What we set out to find was the biaxial strain in the (001) plane that brought the in-plane stress of Ta2VMn (P2/m) to 2.591 GPa within 0.500 GPa, using PBE calculations in GPAW. Only the settings -2, -1, +1 and +2 % are admissible for the calculations.

The first run, at −1 %, gave −2.693 GPa.

Since more stretching needs more tensile stress, and our value was too low, we went to +1 % next. It came out at 2.826 GPa. This was close enough to 2.591 GPa, so no further runs were needed.